The question was at which biaxial strain in the (010) plane the band gap of Si3SnO8 (C2/m) reached 6.238 eV, within 0.020 eV. I answered it with calculations using GLLB-SC in GPAW. I used structures that had been relaxed beforehand with PBEsol. Runs were possible at -2, -1, 0, +1 and +2 % and at no other settings.

Starting at 0 %, I got 5.977 eV.

This was too low. With only one result I could not tell which way to move, so the second run was at -2 %, giving 6.244 eV.

With that run inside the tolerance, the search was complete after two runs.

For exactly 6.238 eV, interpolating between the runs gave a setting of about -1.96 %.